This part concerns YScInN3 (P3m1). Using PBE calculations in VASP 6.6.1, I search for the thickness of a film with (11-20) faces at which its electron affinity is 2.800 eV, give or take 0.020 eV. Runs are possible only at 5, 6.7, 8.4 and 10.1 Å, so the answer has to come from these settings.

My first calculation was at 10.1 Å. The result is 2.674 eV. First run: extreme setting, value too low. Remaining settings lie on one side. Run at 8.4 Å gives 2.806 eV. With that, the target of 2.800 eV is met within the tolerance, after two runs in total.